Among 11 crystals of four elements, we look for a band gap of 2.071 eV, within 0.100 eV. Calculations with PBEsol in CP2K handle one candidate at a time. Before these calculations, the structures had already been relaxed with r2SCAN. Before any calculation, the mean atomic mass of every candidate is at hand:

```
candidate            mean atomic mass (u)
CoNi5Pd2Si8 (Pm)                     49.4
CaBiAsO6 (P312)                      46.7
Zr2HfTiO8 (P2/m)                     44.7
HfTi2NiSi4 (Pm)                      55.7
HfCdCu2O4 (I4mm)                     60.2
Si2GeSnO8 (Imm2)                     31.3
HfTi2WO8 (Cmmm)                      48.8
LuYAl2O6 (P-3m1)                     41.4
MgZnCd2O4 (Amm2)                     47.3
Al6CoPtRu4 (P4/mmm)                  68.3
Y4HfSi3O14 (R-3m)                    38.3
```

For crystals of four elements, the mean atomic mass and the band gap tend to move in opposite directions. Earlier results show that a higher mean atomic mass mostly means a smaller band gap. The search follows that hint. The first candidate is MgZnCd2O4. Its band gap comes out at 0.304 eV. The result falls short. We turn to a crystal with a lower mean atomic mass: Y4HfSi3O14, at 38.3 u. Its result is 3.899 eV. Drawing a straight line through the last two results suggests a mean atomic mass of about 42.9 u. Next is LuYAl2O6, which comes nearest with 41.4 u. It returns 3.455 eV. The result is too high. The next pick is CaBiAsO6, with a higher mean atomic mass of 46.7 u. It returns 1.839 eV. Following a straight line through the last two points leads to a mean atomic mass of about 45.9 u. Among the remaining crystals, Zr2HfTiO8 is closest, at 44.7 u. It yields 2.292 eV. The search ends here without a match. Judging by the results so far and the rule that guided the search, the wanted crystal should have a mean atomic mass between 44.7 u and 46.7 u. None of the untried candidates falls in that range. The closest result came from Zr2HfTiO8, with 2.292 eV.